Out of 10 crystals of three elements, one with a shear modulus of 24 GPa is wanted, within 3 GPa. The shear modulus of each candidate is calculated separately, with GFN1-xTB in tblite. Previous calculations provide the mean nearest-neighbour distance for all candidates, summarised here.

| candidate | structure | mean nearest-neighbour distance (Å) |
|---|---|---|
| Si5Ge6Sn | Pmm2 | 2.465 |
| Ga2InAs3 | I-4m2 | 2.490 |
| ScIn5N6 | Cm | 2.079 |
| Cu2IBr | Pmc2_1 | 2.578 |
| Cu6BrCl5 | P31m | 2.391 |
| Al4As3P | Cm | 2.388 |
| ZrTi5N6 | C2/m | 2.044 |
| Ga5In2As7 | R3m | 2.481 |
| B3AsN2 | Cm | 1.558 |
| Al4Ga3As7 | R3m | 2.437 |

For crystals of three elements, earlier results indicate that the shear modulus is mostly lower where the mean nearest-neighbour distance is larger. The choice of candidates follows this trend.

First, Al4Ga3As7 is calculated, giving 29 GPa.

That is too high. A candidate with a larger mean nearest-neighbour distance is needed, so Ga5In2As7 (2.481 Å) comes next and gives 24 GPa.

The result lies within the tolerance, which makes this the crystal the search set out to find.